## Si (diamond): volume per atom controlled by biaxial strain in the (001) plane

To locate the biaxial strain in the (001) plane that brings the volume per atom of Si (diamond) to 19.81 Å³ (tolerance 0.04 Å³), we carried out a series of PBEsol calculations with ABINIT. Calculations are available only at the following settings: -3, -2, -1 and 0 %.

We began at -3 %, which yields 19.32 Å³.

Because stretching a crystal usually gives it more volume, a value that is too low indicates on which side the target lies. The next run was therefore made at -1 % and yielded 19.81 Å³. The tolerance is thus satisfied, and the search terminates after two runs.